The question is simple: for which biaxial strain in the (010) plane does the volume per atom of HfGe2N4 (Pm) come to 14.363 Å³, within a margin of 0.050 Å³? Calculations with PET-OMAD-S in UPET supply the answer. Any answer has to come from a short list, since runs are available at 0, +1.5, +3 and +4.5 % and nowhere in between.

At 0 %, the starting point, the result is 13.724 Å³.

So far the value is too low. Since stretching a crystal usually gives it more volume, the next setting to try is +1.5 %, which gives 14.028 Å³.

A straight line through the last two runs reaches the target at about +3.2 %. The nearest available setting is +3 %, which gives 14.344 Å³.

Close enough to the target of 14.363 Å³, that result ends the search.

For reference, all the runs are gathered in the table that follows, in the order they were made.

```
strain (%)  volume per atom (Å³)
0                         13.724
1.5                       14.028
3                         14.344
```